We search 11 films with (11-20) faces for a surface energy of 0.211 J/m², with a tolerance of 0.040 J/m², calculating one candidate at a time with PBEsol in VASP.

Earlier calculations give the mean nearest-neighbour distance of each candidate, as listed in the table below.

```
candidate	crystal structure	film	mean nearest-neighbour distance (Å)
Al2CoCu3(11-20)	R-3m	5.8 Å	2.327
AlInSbAs(11-20)	R3m	3.9 Å	2.527
NiS(11-20)	R3m	14.1 Å	2.195
Al3Ni(11-20)	R-3m	4.2 Å	2.510
NiTe(11-20)	NiAs type	7.9 Å	2.507
Si2GeSnC2(11-20)	P3m1	5.2 Å	1.969
Ge4SnTe2S3(11-20)	R3m	4.0 Å	2.514
Al4GaSb4P(11-20)	R3m	8.5 Å	2.562
Al2PN(11-20)	R3m	8.6 Å	1.984
SiPbC2(11-20)	R3m	8.5 Å	1.947
Cd5Te2SeS2(11-20)	R3m	4.3 Å	2.538
```

To guide the choice, we rely on earlier results for films with (11-20) faces: where the mean nearest-neighbour distance is larger, the surface energy is mostly lower. We start with NiS(11-20). Its surface energy is calculated to be 0.799 J/m². The result is above the target, so we move to a crystal with a larger mean nearest-neighbour distance. We choose Ge4SnTe2S3(11-20) (2.514 Å), which gives 0.229 J/m². Ge4SnTe2S3(11-20) gives 0.229 J/m², which meets the target of 0.211 J/m². That completes the search after two runs.